At which biaxial strain in the (11-20) plane does the density of Mg3HgSe2S2 (P3m1) reach 4.146 g/cm³, within 0.005 g/cm³? To answer this, calculations with PBEsol in VASP are run at several settings. Runs can be made at -3, -2, -1 and 0 %, but not at values in between or beyond these.

We begin at 0 %, where the calculation yields 4.109 g/cm³.

The result up to this point is too low. It is known that stretching a crystal usually lowers its density, so the setting has to be shifted accordingly, and with −1 % the calculation gives 4.146 g/cm³. That is within the tolerance around the target of 4.146 g/cm³, which brings the search to an end.